The aim is to find, among 10 crystals of three elements, a crystal whose density is within 0.20 g/cm³ of 7.77 g/cm³. Each candidate is calculated in turn with SevenNet-0 in SevenNet.

Known values of mean atomic mass for the candidates are given below.

```
candidate  structure  mean atomic mass (u)
Nb2GeC      P6_3/mmc                  67.6
MgGa2O4       spinel                  32.5
MgTiB4          Pmmm                  19.2
ZrHfN2            C2                  74.4
ZrNb3O8         Pmm2                  41.5
ZrSiC2            Cm                  35.8
CoNiSi4        Fd-3m                  38.3
Al2CoRu      Heusler                  53.5
Pb2As2O7       Fd-3m                  61.5
In4SiO8         C2/m                  47.3
```

For crystals of three elements, earlier results indicate that the density is mostly higher where the mean atomic mass is higher. This guides the choice.

The first candidate, ZrSiC2, gives 4.48 g/cm³. Too low. The next candidate has a higher mean atomic mass: Nb2GeC, at 67.6 u, gives 7.69 g/cm³. This crystal matches the target of 7.77 g/cm³ within tolerance and is the one sought, found after two runs.